At what biaxial strain in the (001) plane does TiSi2O6 (C222) have a mean nearest-neighbour distance of 1.6451 Å, within 0.0005 Å? PBE runs in VASP are used to find out. At -2, -1, 0, +1 and +2 % a run is possible, and at no other setting.

The first run, at 0 %, gives 1.6500 Å. Because stretching a crystal usually moves its atoms apart, a value that is too high calls for a move toward -1 %. There the result is 1.6475 Å.

The last two results, joined by a straight line, point to about -2.0 %. At -2 %, the closest setting, the value is 1.6452 Å. That is within the tolerance of the target, so the search ends.

All runs described above are listed below in the order they were made.

```json
[
  {"strain (%)": 0, "mean nearest-neighbour distance (Å)": 1.6500},
  {"strain (%)": -1, "mean nearest-neighbour distance (Å)": 1.6475},
  {"strain (%)": -2, "mean nearest-neighbour distance (Å)": 1.6452}
]
```